### Screening crystals that contain bismuth by density of states near the Fermi level

The task is to find which of 11 crystals that contain bismuth has a density of states near the Fermi level of 0.16 states/eV per atom, to within 0.02 states/eV per atom. We work through the candidates one by one. The calculations use PBE in CP2K. The crystal structures were relaxed with r2SCAN before these calculations.

We already know the mean atomic mass for all candidates. The table shows these values.

| candidate | mean atomic mass (u) |
|---|---|
| AgBi3 (Cmmm) | 184 |
| Ag2AuBi2 (Cmce) | 166 |
| PtBi2 (P31m) | 204 |
| Au2Bi (cubic Laves) | 201 |
| PtBi2 (CdI2 type) | 204 |
| InCu3AuBi (P-6m2) | 119 |
| BiVO4 (Cmmm) | 54 |
| CuBiH4 (R-3m) | 46 |
| RuBiO3 (R3c) | 72 |
| Li2NbBiO6 (P4/m) | 41 |
| BaNaNbBiO6 (F-43m) | 56 |

The choice was guided by earlier results for crystals that contain bismuth. In that group, those with a higher mean atomic mass mostly have a higher density of states near the Fermi level.

For BiVO4, the first candidate, we get 0.10 states/eV per atom. This is too low. So we pick a crystal with a higher mean atomic mass: RuBiO3, with 72 u. It gives 0.65 states/eV per atom. The last two results give a linear estimate of about 56 u for the mean atomic mass. Among those left, BaNaNbBiO6 is nearest, at 56 u. It gives 0.17 states/eV per atom. It meets the target within the tolerance. The search needed three runs to find this crystal.